HSE06 calculations in the unnamed plane-wave code are used to find the pressure at which SiGe (P3m1) has a density of 3.97 g/cm³, to within 0.01 g/cm³. Runs are limited to 0, 1.5, 3, 4.5 and 6 GPa.

The first run, at 0 GPa, gives 3.91 g/cm³. The last result is too low, and pressure raises the density. The next run therefore uses 1.5 GPa and gives 3.98 g/cm³.

This is within the tolerance, so the search ends. Exactly 3.97 g/cm³ corresponds to about 1.29 GPa, by interpolation.